Selecting from crystals of space group R3m by band gap

Among 13 crystals of space group R3m, one with a band gap of 2.79 eV, within 0.10 eV, is sought. The band gap is obtained with HSE06@PBE in GPAW 26.7.0, one candidate per run. Geometries come from a prior relaxation with r2SCAN. The candidates and their known mean atomic mass are as follows.

```
candidate  mean atomic mass (u)
Tl3BiSe3                 151.29
KIO3                      42.80
SiGeSn2O8                 38.84
NaSeCN                    31.99
ZnCdTeSe                  96.09
Rb2IBrO6                  47.37
CdPbSeS                  107.66
GaInP2                    61.62
AlInAs2                   72.91
CsGeCl3                   62.38
GaBN2                     27.14
LuGaO3                    58.54
AlGaAsP                   50.65
```

The candidates are crystals of space group R3m. For such crystals of space group R3m, earlier results link a higher mean atomic mass with a smaller band gap in most cases. The choice relies on this link. Starting with Tl3BiSe3, the result is 1.44 eV. The value falls short of the target, so the search moves to a lower mean atomic mass. CdPbSeS, at 107.66 u, gives 1.23 eV. The value for CdPbSeS went the wrong way, which shows that mean atomic mass does not fully determine the result. The search continues. To bring the value up, CsGeCl3 is calculated next, with a lower mean atomic mass of 62.38 u. It yields 2.68 eV. Joining the two most recent results by a straight line indicates a mean atomic mass of about 58.94 u. Among those left, LuGaO3 (58.54 u) lies nearest and gives 2.83 eV. The value falls inside the tolerance. This is the crystal the search was for.